We want a crystal with a mean nearest-neighbour distance of 2.1508 Å, give or take 0.0300 Å, from a set of 10 crystals of space group C2/m. Each candidate gets its own PBEsol calculation in VASP.

The candidates and their known mean atomic mass are as follows.

```
candidate  mean atomic mass (u)
Zr2Hf2CN3                    74
Ru3PbO8                      53
Rb4PdPtC4                    69
Au2P3                        97
Li2AlCoO4                    20
Al5Ga3                       43
HfSiO4                       45
Y2AlCu3O6                    41
Sr2NiTeO6                    46
CdBiS2Br                     93
```

Earlier results for crystals of space group C2/m show that those with a higher mean atomic mass mostly have a larger mean nearest-neighbour distance. We use this to choose the next candidate. First up is Zr2Hf2CN3, with a mean nearest-neighbour distance of 2.2601 Å. The result is too high. We move to Rb4PdPtC4, whose mean atomic mass is lower at 69 u, and get 2.1530 Å. Found it after two runs. The search ends.